**Selecting from crystals that contain manganese by formation energy**

The task: find one of 12 crystals that contain manganese whose formation energy is -0.432 eV/atom, within 0.030 eV/atom. We calculate candidates one by one with PBE in VASP 6.6.1.

The mean atomic mass needs no new calculation. The table shows it for each candidate.

\begin{tabular}{lrr}
\hline
candidate & structure & mean atomic mass (u) \\
\hline
Ba3Mn4Pt4 & Cmcm & 128 \\
DyMn2CoGe2 & P6/mmm & 79 \\
Zr3Hf4Mn & Pmm2 & 130 \\
V3Mn2CoC & Fd-3m & 48 \\
Nd2Mn3Si2Ge3 & Ibam & 73 \\
Mg2VMnO6 & P4/mmm & 25 \\
Nb4Mn5Mo6 & P4\_2/mnm & 81 \\
Mn2CoCuSn2 & P-6m2 & 78 \\
YMn4Sn8 & I4/mmm & 97 \\
Hf6Mn16Si6Ge & R3m & 76 \\
Tm3Mn8In & P6\_3/mmc & 88 \\
Mn2FeCoP2 & Pmc2\_1 & 48 \\
\hline
\end{tabular}

For crystals that contain manganese, earlier results link the two properties: when the mean atomic mass is higher, the formation energy is mostly higher. We choose candidates with this in mind. Tm3Mn8In goes first. It gives 0.045 eV/atom. This is too high. So we pick a crystal with a lower mean atomic mass: Hf6Mn16Si6Ge, with 76 u. It gives -0.446 eV/atom. This is the crystal we are looking for, so the search ends.